Finding among films that contain nickel a crystal with a given maximum atomic spin moment

The aim is to find, among 9 films that contain nickel, a crystal with a maximum atomic spin moment of 0.908 μB, accepted within 0.100 μB. Each candidate is calculated separately with PBE, using SIESTA 5.4.2. For each candidate, the density of states near the Fermi level is already known from previous calculations and is listed below.

| candidate | crystal structure | film | DOS within 0.2 eV of the Fermi level (states/eV per atom) |
|---|---|---|---|
| Fe2NiO3(001) | I4/mmm | 13.0 Å | 0.673 |
| ZnNi2O3(110) | – | 9 Å, Zn at the surface | 0.268 |
| Ni4Pd(10-11) | R-3m | 8.9 Å | 1.658 |
| Mn2Fe3Ni5(110) | – | 9 Å, Mn at the surface | 0.846 |
| NiPt(101) | P4/mmm | 4.3 Å | 1.824 |
| FeCoNi(11-20) | P3m1 | 6.0 Å | 0.995 |
| Ni3Pd(100) | Pmmn | 8.4 Å | 2.036 |
| CoNiPd(11-20) | P3m1 | 5.3 Å | 1.241 |
| Ni3Pt(111) | Cu3Au type | 4.2 Å | 1.861 |

For films that contain nickel, earlier results indicate that the maximum atomic spin moment is mostly smaller where the density of states near the Fermi level is higher. The search uses this to decide which candidate to try. The search begins with Mn2Fe3Ni5(110), which gives 4.045 μB. Since the value is too high, a candidate with a higher density of states near the Fermi level is chosen next. This is Ni3Pt(111), whose density of states near the Fermi level is 1.861 states/eV per atom, and its result is 0.771 μB. From the last two points, a straight line predicts a density of states near the Fermi level of roughly 1.819 states/eV per atom. The nearest remaining crystal is NiPt(101), with 1.824 states/eV per atom. It yields 0.838 μB. The search is complete after three runs, because this crystal matches the target within the tolerance.